The question here is at which share of Cl replaced by Se the distance to the site's neighbours of SrCl2 (fluorite) reaches 3.0200 Å, within 0.0060 Å. We'll answer it with r2SCAN calculations in GPAW 26.7.0. The runs are limited to 0, 6.25, 12.5 and 25 %, with nothing in between.

We start at 12.5 % and get 3.1054 Å. The value is above the target, but one run doesn't tell us which way to move. At 6.25 % we get 3.0952 Å. That moved us toward the target but not all the way, so we push on to 0 %. It gives 3.0222 Å. This result meets the target within the tolerance, and with three runs made, we're finished.